The biaxial strain in the (0001) plane is to be found at which Co2NiSi6 (P-3m1) has a mean nearest-neighbour distance of 2.265 Å, within 0.001 Å. Calculations are done with PBEsol in the unnamed code. Only the settings -3.6, -2.4, -1.2 and 0 % can be used for runs.

The first run is made at 0 %. Result: 2.283 Å. So far the result is too high. It is known that stretching a crystal usually moves its atoms apart. The next setting was therefore -2.4 %, which gave 2.270 Å. The last two runs, joined by a straight line, point to about -3.3 %. At -3.6 %, the nearest available, 2.265 Å is obtained. This result lies within the tolerance, so no further runs are needed. Total: three runs.